### Adjusting biaxial strain in the (10-10) plane to set the minimum direct gap of InCuO2 (R-3m)

For InCuO2 (R-3m), the biaxial strain in the (10-10) plane giving a minimum direct gap of 0.68 eV, within 0.01 eV, was sought. The runs used PBE in GPAW 26.7.0. Runs were available for -1.6, -0.8, 0 and +0.8 %, and only for these.

At 0 %, the starting point, the result was 0.60 eV. The value was below the target. With one run only the direction was unknown, so +0.8 % was tried next, giving 0.53 eV. The straight line through the last two points crossed the target at about -0.91 %. At -0.8 %, the nearest setting, the result was 0.65 eV. The last step went the right way but not far enough, so -1.6 %, further on, was run next. It gave 0.70 eV. Between the neighbouring settings -1.6 % and -0.8 %, the results bracketed the target of 0.68 eV, yet neither lay within the tolerance. The nearer of the two was -1.6 %, at 0.70 eV. Interpolating in a straight line gave about -1.28 % for the target.